# Searching among crystals of three elements for a chosen band gap

This study searches among 9 crystals of three elements for one with a band gap of 1.97 eV, to within 0.10 eV, calculating candidates one by one with evGW0@r2SCAN in VASP. All crystals were first relaxed with r2SCAN+D3(BJ), and the calculations were then performed on the relaxed structures. For all candidates, the mean atomic mass is known in advance, as shown below.

| candidate | structure | mean atomic mass (u) |
|---|---|---|
| Ga2TeSe | P-3m1 | 86.5 |
| GaSeBr7 | Pc | 78.7 |
| GeBiTe3 | P-31m | 132.9 |
| Al2TeSe | P-3m1 | 65.1 |
| In2TeSe | P-3m1 | 109.1 |
| WMo3S8 | Imm2 | 60.7 |
| In2TeSe | P3m1 | 109.1 |
| ZrHf4S10 | C2/m | 75.1 |
| InPS4 | I222 | 45.7 |

The search is guided by a trend seen in earlier results for crystals of three elements, where a higher mean atomic mass mostly comes with a smaller band gap. The search starts with GeBiTe3. Its calculated band gap is 0.91 eV. To raise the value toward the target, we move to a lower mean atomic mass with In2TeSe (P-3m1), whose mean atomic mass is 109.1 u. Its result is 1.11 eV. The value is below the target. The next candidate therefore has a lower mean atomic mass: Ga2TeSe, at 86.5 u, gives 1.63 eV. A straight line through the last two results puts the target at a mean atomic mass of about 71.7 u. Of the crystals left, ZrHf4S10 comes nearest (75.1 u), and it gives 2.03 eV. Its result matches the target of 1.97 eV within the tolerance, so the search stops after four runs with this crystal.